The question is which of 14 films with (11-20) faces has an electron affinity of 3.65 eV, within 0.07 eV. I calculated candidates one at a time using SCAN in VASP. The crystal structures were relaxed with PBE before these calculations.

For each candidate, the band gap from earlier calculations is as follows.

| candidate | crystal structure | film | band gap (eV) |
|---|---|---|---|
| GaInSbAs(11-20) | P3m1 | 8.7 Å | 1.1 |
| MgAlGaO4(11-20) | R3m | 7.9 Å | 2.8 |
| BeSnAs2(11-20) | R3m | 8.0 Å | 0.5 |
| Mg2ZnCdO4(11-20) | P3m1 | 6.7 Å | 1.9 |
| KBiO3(11-20) | R-3c | 6.0 Å | 0.4 |
| KBrO3(11-20) | R3m | 6.0 Å | 5.1 |
| Al2Ga3As3P2(11-20) | R3m | 4.0 Å | 2.1 |
| CdSiN2(11-20) | R3m | 9.5 Å | 0.5 |
| MgCdSeS(11-20) | P3m1 | 8.4 Å | 2.5 |
| Ga2In3Sb2As3(11-20) | R3m | 4.4 Å | 1.4 |
| Al2PN(11-20) | P3m1 | 5.2 Å | 1.8 |
| MgCdSe2(11-20) | P3m1 | 8.6 Å | 2.4 |
| Mg3Bi2(11-20) | P-3m1 | 4.7 Å | 1.1 |
| InN(11-20) | – | 7 Å, In at the surface | 0.7 |

Among films with (11-20) faces, a larger band gap has mostly gone with a smaller electron affinity in earlier results, so I let that guide which candidate to try.

1. I began with Ga2In3Sb2As3(11-20) and got 3.79 eV.
2. Too high. I moved to Al2PN(11-20), whose band gap is larger at 1.8 eV, and got 3.81 eV.
3. Al2PN(11-20) did not follow the rule of thumb and moved away from the target, so band gap alone does not decide it. The search goes on. To bring the value down I chose Al2Ga3As3P2(11-20), with a larger band gap (2.1 eV). It gives 3.66 eV.

This crystal fits the target within the tolerance, and I stopped the search after three runs.